Band gap of Al2O3 (R-3c) as a function of biaxial strain in the (0001) plane

For Al2O3 (R-3c), the biaxial strain in the (0001) plane is to be found at which the band gap equals 6.086 eV to within 0.030 eV. The question is answered by calculations with PBE, using VASP. No settings other than -3.6, -2.4, -1.2 and 0 % were considered in the calculations.

The first run, at −2.4 %, gives 6.276 eV. The value is too high. Since one run does not show which way to go, a second run is made at −3.6 %. It gives 6.442 eV.

A straight line through the last two runs reaches the target at about −1.0 %. The nearest available setting is −1.2 %, which gives 6.085 eV. The deviation from the target is within the tolerance. The search was therefore closed.